To find the biaxial strain in the (001) plane at which Si4GeC3 (P-43m) has a mean nearest-neighbour distance of 1.9809 Å (within 0.0020 Å), I ran a series of HSE06 calculations with the unnamed code. The calculations can only be done at -1.6, -0.8, 0, +0.8 and +1.6 %, not at values in between.

The search begins at -1.6 %, which gives 1.9769 Å. Because stretching a crystal usually moves its atoms apart, a result that is too low points toward 0 %. Running that setting gives 1.9923 Å.

The target is bracketed by the runs at -1.6 % and 0 %. Trying -0.8 %, which lies between the two, gives 1.9846 Å. No available setting hits the target. The neighbouring settings -1.6 % and -0.8 % bracket 1.9809 Å, yet both miss it by more than the tolerance, with -0.8 % coming closest at 1.9846 Å. Interpolating linearly between them puts the target at roughly -1.18 %.